Suppose we need the mean nearest-neighbour distance of Mo2SeS3 (single layer) to be 2.431 Å, within 0.001 Å. Calculations with PBE in VASP tell us which biaxial strain in its plane achieves this. Calculations are available only at the following settings: -0.8, 0, +0.8 and +1.6 %.

We begin at +1.6 % and obtain 2.443 Å. With the result too high, we can rely on a simple physical fact: stretching a crystal usually moves its atoms apart. The setting that this suggests next is 0 %, and it gives 2.432 Å. This is close enough to 2.431 Å to end the search, which took two runs in total.